## Finding a given maximum zone-centre phonon frequency without LO shift among crystals that contain indium

Which of 11 crystals that contain indium has a maximum zone-centre phonon frequency without LO shift of 323 cm⁻¹, within 10 cm⁻¹? The maximum zone-centre phonon frequency without LO shift is calculated with PBEsol in VASP, one candidate at a time. Already known for all candidates is the mean atomic mass, listed here:

```
candidate	mean atomic mass (u)
LaInCu2 (Heusler)	95.2
YInAu2 (Heusler)	149.4
AlGa2In2P5 (Cm)	55.1
Al2In3SbP4 (Cm)	64.4
InS (rock salt)	73.4
In3Bi (Fm-3m)	138.4
Al2InBN4 (P-42m)	29.5
In2AuSb (F-43m)	137.1
In4AsP3 (Cm)	78.4
ScInPd2 (Heusler)	93.2
GaIn2P3 (Imm2)	65.4
```

Among crystals that contain indium, those with a higher mean atomic mass mostly have a lower maximum zone-centre phonon frequency without LO shift. We use this trend to choose the next candidate. Al2In3SbP4 is calculated first and gives 415 cm⁻¹. This is too high. The next candidate should have a higher mean atomic mass. In4AsP3, at 78.4 u, gives 324 cm⁻¹. This crystal meets the target. No further candidates are needed.